The aim is to find, among 15 crystals of space group P-6m2, one with a Young's modulus of 317.18 GPa to within 20.00 GPa. Each candidate is calculated in turn with PET-OMAD-S in UPET.

The table lists the volume per atom for each candidate, taken from earlier calculations.

| candidate | volume per atom (Å³) |
|---|---|
| BaNaAs | 30.17 |
| W3Mo5N8 | 9.90 |
| MgTiAl2N4 | 10.81 |
| CuRu3 | 13.03 |
| TaNb4P5 | 15.51 |
| MgBe7 | 9.60 |
| TiNbAlC | 13.92 |
| KIn6Cu4 | 20.23 |
| CaScGeH | 18.74 |
| GaIr2Bi | 18.72 |
| Ta2MoN3 | 10.39 |
| LaScO3 | 18.63 |
| Ta2NbN3 | 10.65 |
| Sc7GaN8 | 12.89 |
| MgTiIn2N4 | 13.19 |

For crystals of space group P-6m2, earlier results link a larger volume per atom to a lower Young's modulus in most cases. Candidates are picked with this in mind.

We begin with TaNb4P5, which gives 258.29 GPa.

The result falls short of the target. We move to a smaller volume per atom and take CuRu3 (13.03 Å³), which yields 329.54 GPa.

The result is close enough to 317.18 GPa, and this crystal completes the search.